This section searches for the biaxial strain in the (100) plane that gives V2H (I4_1/amd) a volume per atom of 9.53 Å³, within 0.02 Å³, using PBE in VASP. The available settings are -2, -1, 0, +1 and +2 %. Calculations at any other setting cannot be requested.

We start at 0 % and obtain 9.65 Å³. The current value is too high. Since stretching a crystal usually gives it more volume, the next setting has to lie on the side that corrects this, which is -2 %. It gives 9.42 Å³. Fitting a straight line to the last two runs places the target at about -1.0 %. We take -1 %, the nearest available setting, which yields 9.53 Å³. With that, the target is reached within the tolerance and the workflow stops.